Screening of crystals that contain vanadium for a given volume per atom

Task: find which of 16 crystals that contain vanadium has a volume per atom of 15.56 Å³, within 0.30 Å³. The volume per atom is calculated for one candidate at a time with r2SCAN in VASP.

For guidance, the mean atomic mass of each candidate is known and tabulated here.

```
candidate           mean atomic mass (u)
MgVPO6 (Cm)                        22.47
HfV4N5 (Immm)                      45.23
Hf2VNiSi4 (Pm)                     72.37
ZrTi2VN4 (P4/mmm)                  36.74
Hf2TaVSi4 (Pmmm)                   87.65
V2Ni5Pd5 (Pmmm)                    77.29
VMoN2 (P-3m1)                      43.73
VWN (P4/nmm)                       82.93
HfTa2NbV2C4 (Pc)                   78.32
TiVO3 (R3c)                        29.36
Hf2NbVO8 (Cmm2)                    52.40
La3V3Tl2C2 (P-4m2)                100.23
Ta2Nb3V2C7 (R3m)                   59.04
Ba2VAsN4 (P4mm)                    57.07
NbVN2 (Fdd2)                       42.97
NbVSiC (R3m)                       45.99
```

Earlier results for crystals that contain vanadium show that those with a higher mean atomic mass mostly have a larger volume per atom. This guides the choice of candidates.

The first candidate is MgVPO6. Its volume per atom comes out as 11.71 Å³.

The result is too low. Hf2NbVO8, with a higher mean atomic mass (52.40 u), follows and gives 11.76 Å³.

Since the result is below target, HfTa2NbV2C4 is chosen for its higher mean atomic mass of 78.32 u. It gives 12.22 Å³.

Below target. The next candidate, La3V3Tl2C2, has a higher mean atomic mass of 100.23 u and returns 21.46 Å³.

The last two results, joined by a straight line, point to a mean atomic mass of roughly 86.24 u. Next: Hf2TaVSi4 (87.65 u), result 15.74 Å³.

The search ends here with this crystal. Total: five runs.